Task: find which of 10 crystals of space group P-43m has an effective electron mass of 0.12 mₑ, within 0.01 mₑ. The effective electron mass is calculated for one candidate at a time with PBE in Quantum ESPRESSO.

Starting point: band gap per candidate, from earlier calculations.

```
candidate   band gap (eV)
Li4SO               2.718
Sc3GaN4             1.952
KSrIn3P4            0.316
TaCu3Te4            1.119
GaAl3N4             3.321
Al3InAs4            1.143
Li4Zn4AsP3          1.040
GaAl3As4            1.018
SrLi3GaTe4          0.664
MgZn3Se4            1.430
```

Guiding rule, from earlier results for crystals of space group P-43m: the band gap and the effective electron mass mostly rise together, so a larger band gap points to a larger effective electron mass.

The search begins with Al3InAs4, for which the result is 0.08 mₑ. The value falls short of the target. Next is MgZn3Se4, which has a larger band gap (1.430 eV). Result: 0.12 mₑ. The search ends here with this crystal. Total: two runs.